## Among crystals of four elements, a crystal with the wanted effective electron mass

Among 11 crystals of four elements, the aim is to find a crystal with an effective electron mass of 0.25 mₑ, within 0.04 mₑ. The calculations use AM05 in VASP 6.6.1 and treat one candidate at a time. The calculations start from structures that had been relaxed beforehand with PBE. Values of the band gap for all candidates come from earlier calculations and are shown here.

| candidate | band gap (eV) |
|---|---|
| MgZnGe2O6 (R3) | 2.75 |
| Mg2ZnCd3O6 (C2/m) | 0.59 |
| ScAl2In3N6 (P31m) | 1.26 |
| ZrTi2Pb3O9 (P4/mmm) | 1.58 |
| Ti2SnPb3O9 (P4/mmm) | 1.74 |
| MgZn3Cd2O6 (C2) | 0.56 |
| La2Si3N4O3 (P-42_1m) | 2.89 |
| LuYSc2O6 (P4/mmm) | 2.45 |
| YScAl2O6 (Imm2) | 3.79 |
| LuYAl2O6 (P4/mmm) | 2.90 |
| SiGe2SnO8 (Immm) | 1.65 |

The search is guided by earlier results for crystals of four elements, in which those with a larger band gap mostly also have a larger effective electron mass.

1. YScAl2O6 is calculated first. Its effective electron mass is 1.45 mₑ.
2. This is too high, so a crystal with a smaller band gap is next: Mg2ZnCd3O6, whose band gap is 0.59 eV. It gives 0.17 mₑ.
3. With the value too low, a candidate with a larger band gap follows. ScAl2In3N6, whose band gap is 1.26 eV, gives 0.19 mₑ.
4. A straight line through the last two results puts the target at a band gap of about 3.27 eV. Of the candidates left, LuYAl2O6 comes nearest (2.90 eV), and it gives 0.46 mₑ.
5. According to a straight line through the last two results, a band gap of about 1.62 eV should meet the target. The closest of the remaining crystals is SiGe2SnO8, with 1.65 eV, which gives 0.24 mₑ.

The search ends here, as this crystal is the one that was looked for.